We calculate the band gap of 10 crystals of three elements with PW91 in SIESTA 5.4.2, one candidate at a time, until one comes within 0.200 eV of 1.055 eV. For every candidate the mean atomic mass is known in advance, as shown here.

```
candidate  structure  mean atomic mass (u)
Hf3GeO8         Pmmm                  61.3
Hf4CN2          Cmme                 107.7
LiLuO2      I4_1/amd                  53.5
ScAlO3           R32                  24.0
Cd4HgTe5         R3m                 128.8
Al2InP3         P3m1                  43.6
Li12Ag3Hg      Pm-3m                  38.0
TaBiO4      I4_1/amd                  75.7
CdSn3O4           Cm                  66.6
Mg2CdSb2       P-3m1                  80.9
```

The search draws on a trend seen in earlier results for crystals of three elements: a higher mean atomic mass mostly comes with a smaller band gap. Our first calculation is for Al2InP3, with a result of 1.345 eV. We need to come down, so we try LiLuO2, whose mean atomic mass of 53.5 u is higher. The calculation gives 3.946 eV. With LiLuO2, the result moved away from the target. The mean atomic mass is a useful guide here, but not a complete one. We need to come down, so we try Hf4CN2, whose mean atomic mass of 107.7 u is higher. The calculation gives 0.000 eV. A straight line through the last two results puts the target at a mean atomic mass of about 93.2 u. Of the candidates left, Mg2CdSb2 comes nearest with 80.9 u, and it gives 0.000 eV. Since we fell short, the next choice is Hf3GeO8, with a lower mean atomic mass of 61.3 u. Its result is 1.164 eV. That matches 1.055 eV within the tolerance, so this crystal is the one, found after five runs.